# Which strain along [0001] under uniaxial stress brings ZnHgS2 (P3m1) to the wanted minimum direct gap?

At which strain along [0001] under uniaxial stress does the minimum direct gap of ZnHgS2 (P3m1) come to 0.714 eV, within 0.006 eV? We run PW91 calculations in SIESTA to find out. At present the workflow accepts just the settings -1.6, -0.8, 0, +0.8 and +1.6 %.

At 0 %, the first calculation yields 0.661 eV.

Since the value is too low and one point gives no direction, we make a second run at +0.8 %. It yields 0.623 eV.

A straight line through the last two runs reaches the target at about −1.12 %. The nearest available setting is −0.8 %, and it gives 0.696 eV.

The last step goes the right way but not far enough, so we continue to −1.6 %. It gives 0.727 eV.

The target of 0.714 eV lies between the results for −1.6 % and −0.8 %, two neighbouring settings, but neither result falls within the tolerance. The closest is −1.6 %, with 0.727 eV. A straight line between the two results reaches the target at about −1.26 %.